Minimum direct gap of crystals that contain zirconium: search for a target value

Among 11 crystals that contain zirconium, one with a minimum direct gap of 1.955 eV, to within 0.100 eV, is sought. Each candidate is calculated in turn with r2SCAN+rVV10 in VASP.

The following values of formation energy come from earlier calculations on the candidates.

```
candidate  structure  formation energy (eV/atom)
ZrSiO4         I-4m2                       -3.17
ZrHfSeS3        P3m1                       -1.80
Mg2ZrSiO6         R3                       -3.23
ZrPtS4          C2/m                       -1.08
ZrSeS           P3m1                       -1.72
ZrTiO4         I-4m2                       -3.56
ZrGeO4         I-4m2                       -2.73
ZrSnS4          P2/m                       -1.16
ZrSnS4          C2/m                       -1.16
ZrPCl           P3m1                       -1.37
ZrHf3O8        Pm-3m                       -3.89
```

For crystals that contain zirconium, earlier results link the formation energy to the minimum direct gap: where the formation energy is higher, the minimum direct gap is mostly smaller. The choice of candidates follows this.

ZrSeS comes first and gives a minimum direct gap of 1.559 eV. Since the value is below the target, ZrHfSeS3 is chosen for its lower formation energy of -1.80 eV/atom. Its result is 1.565 eV. Too low, so the search moves to a lower formation energy. ZrGeO4, with -2.73 eV/atom, gives 3.979 eV. Expected range for the formation energy: -2.73 eV/atom to -1.80 eV/atom, from the results so far and the search rule. Target: 1.955 eV. No untried candidate falls inside this range. Nearest computed value: 1.565 eV, for ZrHfSeS3.